The question is what pressure brings the band gap of LiF (rock salt) to 9.15 eV, give or take 0.06 eV. It is settled by WC calculations in GPAW. The available settings are 0, 3, 6 and 12 GPa, and no others.

A first run is made at 6 GPa. It gives 9.47 eV.

That is too high, and one run does not show which way to go. A second run at 3 GPa gives 9.18 eV. This is close enough, and the search ends.